We have 11 crystals of three elements and want one with a density of 12.87 g/cm³, within 0.20 g/cm³. The density is calculated for one candidate at a time, with r2SCAN using the unnamed code. We start from the mean atomic mass, which is known for all candidates. It is listed here:

| candidate | structure | mean atomic mass (u) |
|---|---|---|
| LiCrO2 | C2/m | 22.7 |
| YCuO2 | R-3m | 46.1 |
| NaBiO3 | C2/m | 56.0 |
| ScAl3N4 | Amm2 | 22.7 |
| Ba6Pd5O15 | R32 | 61.4 |
| Ti6NO2 | P-31m | 37.0 |
| InPb4Te5 | I4/mmm | 158.2 |
| Li5In3O4 | P2 | 36.9 |
| Pt8Si5Ge3 | Pm | 119.9 |
| ZrHfC2 | I4_1/amd | 73.4 |
| Ge3SnO8 | Immm | 38.7 |

For crystals of three elements, a higher mean atomic mass has mostly gone together with a higher density in earlier results. We use this to decide which candidate to try. We begin with Ge3SnO8. Its density comes out as 6.42 g/cm³. That is too low, so the next candidate should have a higher mean atomic mass: Pt8Si5Ge3, at 119.9 u. It gives 12.76 g/cm³. That is close enough to 12.87 g/cm³, and the search ends with this crystal.